The mean nearest-neighbour distance of BN (P6_3/mmc) is to be brought to 1.4389 Å, within 0.0008 Å, by choosing the strain along [11-20] under uniaxial stress. r2SCAN+rVV10 calculations in VASP 6.6.1 are used. Runs can be made at -1.5, -1, -0.5 and 0 % only.

The first run is made at 0 %. The result is 1.4448 Å. The result so far was too high. Since stretching a crystal usually moves its atoms apart, the next run used −0.5 %. It gave 1.4407 Å.

The last run came closer without reaching the target. The search continues to −1 %. This yields 1.4366 Å. Neither −1 % nor −0.5 % gives a result within the tolerance, although the target of 1.4389 Å lies between them. They are neighbouring settings. The closer value, 1.4407 Å, belongs to −0.5 %. A straight line between the two results reaches the target at about −0.72 %.

All runs are given in the following table. They appear in the order in which they were made.

```
strain (%)  mean nearest-neighbour distance (Å)
0                                        1.4448
−0.5                                     1.4407
−1                                       1.4366
```